The Fermi velocity of YS (rock salt) is to reach 9.491 ×10⁵ m/s, within 0.020 ×10⁵ m/s, by a suitable choice of pressure. Calculations with WC in Quantum ESPRESSO find it. Runs are possible only at 0, 1.5, 3, 4.5 and 6 GPa.

Start at 0 GPa: the result is 8.993 ×10⁵ m/s. An end setting was used first and its value is too low. Only one side is left to search, and 3 GPa comes next, with 9.249 ×10⁵ m/s. The last two runs, joined by a straight line, meet the target at about 5.8 GPa. At 6 GPa, the nearest setting, the result is 9.481 ×10⁵ m/s. This is within the tolerance, and the search stops here, after three runs.